Which of 13 crystals that contain vanadium has a volume per atom of 27.3 Å³ within 0.7 Å³? To answer this, candidates were calculated one after another using rVV10 as implemented in the unnamed plane-wave code.

The following table gives the known mean atomic mass for every candidate.

```
candidate   structure  mean atomic mass (u)
V2O5              P-1                    26
VWTe3S           P3m1                   108
V2Pb2Te5        P-3m1                   128
V2Ge2Te5         P3m1                    98
TiV3O8           P2/m                    27
Hf3VS8          P-3m1                    70
ZrHfV2Se8        C2/m                    84
V3MoSe8         P-6m2                    73
VMoI6           P-31m                   114
HfVPd3Se10         Cm                    89
VSnS4            P2/m                    50
VMo3Te4S4          Pm                    81
V3GeSnC3         P3m1                    48
```

For crystals that contain vanadium, earlier calculations indicate that the volume per atom is mostly larger where the mean atomic mass is higher. This relation informed the order in which candidates were examined.

We began with HfVPd3Se10, obtaining a volume per atom of 22.2 Å³. This is too low, so a crystal with a higher mean atomic mass was chosen next: VMoI6, with a mean atomic mass of 114 u. It gives 35.0 Å³. The last two results, connected by a straight line, point to a mean atomic mass of around 99 u. Of those remaining, V2Ge2Te5 lies nearest at 98 u and yields 27.6 Å³. This is the crystal sought, identified after three runs.